Calculations in VASP with PBEsol are used here. They should find the share of As replaced by P at which CaAs3 (C2/m) reaches a lattice parameter c of 5.4466 Å, within 0.0100 Å. Each run must use one of the listed settings. These are 0, 16.7, 66.7, 83.3 and 100 %.

The first run, at 16.7 %, gives 5.6253 Å. Too high, then. With one run, the direction is not yet clear. We try 66.7 % next and get 5.5427 Å.

Right direction, too short a step. We go on to 83.3 % and get 5.4901 Å. The linear estimate from the last two runs is 97 %. Nearest to that is 100 %, which gives 5.4513 Å. It meets the tolerance. In total the search took four runs.

All runs so far appear in the next table. They are given in the order in which they were made.

| share replaced (%) | c (Å) |
|---|---|
| 16.7 | 5.6253 |
| 66.7 | 5.5427 |
| 83.3 | 5.4901 |
| 100 | 5.4513 |